Target: a volume per atom of 20.4 Å³, within 0.5 Å³. Candidates: 11 crystals that contain sulfur. Method: rSCAN in VASP 6.6.1, one candidate per run.

Below, each candidate appears with its known mean atomic mass.

```json
[
  {"candidate": "Ba2Ca2BiSbS", "structure": "I4mm", "mean atomic mass (u)": 102.5},
  {"candidate": "MgGeCS", "structure": "Pmm2", "mean atomic mass (u)": 35.3},
  {"candidate": "Sn2SeS", "structure": "P4/mmm", "mean atomic mass (u)": 87.1},
  {"candidate": "ZrSnSe2S2", "structure": "P-4", "mean atomic mass (u)": 72.0},
  {"candidate": "CaZnSeS", "structure": "P3m1", "mean atomic mass (u)": 54.1},
  {"candidate": "Sn4Pb2Se3S3", "structure": "Pm", "mean atomic mass (u)": 101.9},
  {"candidate": "Pb2SeS", "structure": "C2/m", "mean atomic mass (u)": 131.4},
  {"candidate": "Ca2Pb2BiSbS", "structure": "I4mm", "mean atomic mass (u)": 122.5},
  {"candidate": "SnS2", "structure": "Fd-3m", "mean atomic mass (u)": 60.9},
  {"candidate": "Sn2TeS3", "structure": "Ima2", "mean atomic mass (u)": 76.9},
  {"candidate": "MgS2", "structure": "P6_3/mmc", "mean atomic mass (u)": 29.5}
]
```

Among crystals that contain sulfur, those with a higher mean atomic mass mostly have a larger volume per atom, according to earlier results. The search uses this trend.

For Pb2SeS, the first candidate, the volume per atom is 27.8 Å³. This is too high, so a crystal with a lower mean atomic mass is next: Sn2SeS, with 87.1 u. It gives 25.8 Å³. Too high, so a crystal with a lower mean atomic mass is tried: CaZnSeS, at 54.1 u, which gives 26.6 Å³. The value for CaZnSeS moved away from the target. Thus mean atomic mass is not the only factor. We go on. Since the value is too high, we try MgS2. Its mean atomic mass of 29.5 u is lower. The result is 20.3 Å³. This crystal matches the target of 20.4 Å³. No further candidates are needed.